This search asks which of 10 crystals of space group Pnma that contain palladium reaches a density of 10.6 g/cm³, within 0.1 g/cm³. We use PET-OMat-S in UPET and calculate one candidate at a time.

We do not need to calculate the mean atomic mass, because it is already known for all candidates, and the table lists it.

```
candidate  mean atomic mass (u)
PdSi                      67.25
ZnPd2                     92.74
CoPdAs                    80.09
InPd2                    109.22
HfPdSi                   104.33
PdSn                     112.56
PdGe                      89.53
MnPd2                     89.26
Pd2Ge                     95.16
GaPd2                     94.19
```

Earlier results for crystals of space group Pnma that contain palladium show that those with a higher mean atomic mass mostly have a higher density. We used this to guide our choice of candidates.

1. We start with GaPd2. Its density is 10.4 g/cm³.
2. The result is below the target. Following the rule of thumb, we turn to a higher mean atomic mass and try Pd2Ge (95.16 u), which gives 10.2 g/cm³.
3. Against the rule of thumb, Pd2Ge takes us further from the target. The mean atomic mass is clearly not the whole story, but the search goes on. We need to bring the value up, so the next crystal should have a higher mean atomic mass. We pick HfPdSi (104.33 u) and get 10.6 g/cm³.

So this is the crystal that was sought, and the search ends at this point.